The target is an in-plane stress of 6.367 GPa for SrHfTiPbO6 (Pmmm), to within 0.800 GPa. The setting varied is biaxial strain in the (001) plane, and each run uses PBEsol in VASP. Runs exist for -3, -1.5, +1.5 and +3 % only.

The first run, at −3 %, gives −11.699 GPa.

The value so far is too low. Since more stretching needs more tensile stress, the next setting is −1.5 %, on the side this points to. It gives −5.469 GPa.

On a straight line through the previous two results the target falls at about +1.3 %. Running at +1.5 %, the nearest setting, gives 4.812 GPa.

The last step went the right way but not far enough, so the next run goes further, to +3 %. It gives 9.050 GPa.

Settings +1.5 % and +3 % sit next to each other, and their results enclose 6.367 GPa without either falling within the tolerance. Closest is +1.5 %, giving 4.812 GPa. A linear estimate puts the target at about +2.1 %.